Goal: a volume per atom of 11.99 Å³ (within 0.02 Å³) for ZnO (wurtzite), reached by changing the biaxial strain in the (0001) plane. Calculations were done with r2SCAN in GPAW. Calculations could be set up at 0, +0.75, +1.5 and +2.25 % and at no other settings.

The search began at 0 %. The result was 11.77 Å³.

Because stretching a crystal usually gives it more volume and the last result was too low, the next setting followed directly: +0.75 %. Its run gave 11.86 Å³.

A linear estimate from the last two runs gave about +1.83 %. At +1.5 %, the nearest available setting, the result was 11.94 Å³.

From a linear estimate through the last two runs, the target lay at about +1.97 %. We ran the nearest available setting, +2.25 %, and got 12.02 Å³.

No setting met the target. +1.5 % and +2.25 % are neighbours among the available settings and their results bracket 11.99 Å³, but neither was within the tolerance. The closest was +2.25 %, with 12.02 Å³. A straight line between the two results reaches the target at about +1.97 %.